# Finding the strain along [010] under uniaxial stress that gives Sc2AlIn2N5 (C2/m) a chosen mean nearest-neighbour distance

For Sc2AlIn2N5 (C2/m), we look for the strain along [010] under uniaxial stress at which the mean nearest-neighbour distance equals 2.173 Å within 0.001 Å. Each run uses CHGNet 0.3.0 in the chgnet package. We can run the calculation only at -0.75, 0, +0.75 and +1.5 %.

The first run, at 0 %, gives 2.188 Å. We are above the target but cannot yet tell which way to move, so we calculate at −0.75 % as well. This gives 2.190 Å. The last run lies further from the target than the one before, so we cross to +0.75 %. It returns 2.185 Å. The last step goes the right way but not far enough, so we move on to +1.5 %. It gives 2.173 Å. This meets the target 2.173 Å within the tolerance and ends the search after four runs.